## Finding a crystal with a given minimum direct gap among crystals that contain tellurium

Which of 11 crystals that contain tellurium comes to a minimum direct gap of 1.89 eV, within 0.08 eV, is found by calculating the candidates one after another with PBEsol in VASP. The following table shows the mean atomic mass of each candidate, a property available before the search begins.

```
candidate       structure  mean atomic mass (u)
Mg2HgTe2S            P3m1                  89.4
Zn4Te3S                Cm                  84.5
TaNbCu6Te8          P-42m                 104.7
Mg6Zn2Te7Se          Imm2                  78.0
AlAuTeS        I2_12_12_1                  95.9
K2Te         antifluorite                  68.6
Cs2TeBr6            Fm-3m                  97.0
Zn2HgTe2Se           Imm2                 110.9
Mg3TeO6               R-3                  29.7
Mg2TeSe             P-4m2                  63.8
MgZn4CdTe6             C2                  97.0
```

Among crystals that contain tellurium, a higher mean atomic mass has mostly gone together with a smaller minimum direct gap in earlier results, and the search makes use of this. First in line is MgZn4CdTe6, with a result of 1.23 eV. The last result lies below the target, which calls for a lower mean atomic mass. The candidate Zn4Te3S, at 84.5 u, yields 0.63 eV. The rule of thumb does not hold for Zn4Te3S, whose result moved away from the target. Other things besides the mean atomic mass matter, so the search continues. Since the value falls short, the search moves to Mg2TeSe, whose mean atomic mass of 63.8 u is lower. It gives 1.88 eV. That result lies within the tolerance, which makes this crystal the one being sought. The search ends after three runs.